For HfTi3N4 (Cmmm), we search for the biaxial strain in the (001) plane that yields a volume per atom of 9.74 Å³ within 0.02 Å³, running PBEsol calculations in VASP. Only the settings -1, 0, +1 and +2 % enter the calculations, so the answer must come from among them.

At 0 %, the first calculation yields 9.87 Å³.

The current result is too high, and stretching a crystal usually gives it more volume. The next run therefore uses -1 % and yields 9.74 Å³.

The value now falls within the tolerance, which ends the search after two runs.